**Pressure as a control of the volume per atom in Ru (hcp)**

At which pressure does the volume per atom of Ru (hcp) come to 13.556 Å³, within 0.020 Å³? We answer this with PBE calculations in VASP 6.6.1. Calculations are available only at 0, 2.5, 5, 7.5 and 10 GPa.

We begin at 0 GPa, which gives 13.758 Å³.

It is known that pressure lowers the volume per atom. As the result was too high, the search moved to 2.5 GPa and obtained 13.652 Å³.

A straight line through the last two runs reaches the target at about 4.8 GPa. The nearest available setting, 5 GPa, gives 13.549 Å³.

This value falls within the tolerance, and no further runs are needed.